Among 12 crystals of space group Pm, one with a shear modulus of 58.83 GPa, within 3.00 GPa, is sought. Calculations with PET-OMat-S in UPET are run one candidate at a time. Earlier calculations report the formation energy for all candidates. The values are collected in the following table.

```
candidate       formation energy (eV/atom)
Ta2PtWSi3Ge                          -0.17
CdHg5S6                              -0.21
CoPd3Pt4Si8                          -0.59
Al5Ga3In2Sb10                        -0.12
Ta2VMoP4                             -0.73
Zr2HfTiSi4                           -0.85
Zn2Cd2Te2SeS                         -0.53
ZrTi2TaSi4                           -0.73
Pd4Ir4Si7Ge                          -0.61
PdPt2RuSi4                           -0.65
Mg3ZnCd4Te5Se3                       -0.69
Ti3WSi4                              -0.59
```

For crystals of space group Pm, earlier results link the formation energy and the shear modulus. A higher formation energy mostly means a lower shear modulus. The choice of candidates follows this rule. First, PdPt2RuSi4 is calculated. The result is 75.32 GPa. The result is above the target. The next choice is Zn2Cd2Te2SeS, with a higher formation energy of -0.53 eV/atom. It gives 18.58 GPa. The last two results, on a straight line, put the target near -0.62 eV/atom in formation energy. The nearest remaining candidate, Pd4Ir4Si7Ge (-0.61 eV/atom), gives 73.24 GPa. Too high. A crystal with a higher formation energy is next. CoPd3Pt4Si8 has -0.59 eV/atom and gives 60.49 GPa. This is the crystal we were looking for. No more candidates are needed.